For InP (zinc blende), we seek the biaxial strain in the (001) plane giving a minimum direct gap of 0.341 eV, with a tolerance of 0.010 eV, from PBEsol calculations carried out in VASP. Calculations are available only at -1, 0, +1 and +2 %.

A first run at 0 % returns 0.566 eV. The value is too high. One run cannot indicate the direction, so we add a second run at +1 %, which gives 0.454 eV.

From the last two runs, a linear estimate puts the target at about +2.0 %. The closest available setting is +2 %, which gives 0.345 eV. This result lies within the tolerance, which ends the search after three runs.